This search covers 12 crystals with the Heusler structure. The goal is a lattice parameter a of 6.3049 Å, within 0.0200 Å. Candidates are calculated one at a time with PET-OMAD-S in UPET 0.3.1. The table below lists the candidates with their known mean atomic mass.

```
candidate,mean atomic mass (u)
Ta2CdMo,143
LiTiIr2,110
LiAg2Ge,74
SrCaHg2,132
Zn2AgAu,109
TaNbMo2,116
ZrAlNi2,59
LiCd2Pt,107
ScInAg2,94
LiTiPd2,67
Ta2HgMo,165
HfZnCu2,93
```

The choice is guided by earlier results for crystals with the Heusler structure. In those, the mean atomic mass and the lattice parameter a mostly increase together. A higher mean atomic mass therefore points to a larger lattice parameter a.

We start with LiCd2Pt. The result is 6.4441 Å. This is too high. So we pick a crystal with a lower mean atomic mass: ScInAg2, with 94 u. It gives 6.6759 Å. The value for ScInAg2 is further from the target than before. The mean atomic mass alone does not decide the outcome. We keep searching. We are above the target. Next is LiTiPd2, with a lower mean atomic mass of 67 u. Its result is 6.0806 Å. Draw a straight line through the last two points. It meets the target at a mean atomic mass of about 77 u. We take LiAg2Ge, with 74 u, which gives 6.2945 Å. This is the crystal we were looking for. The search stops here.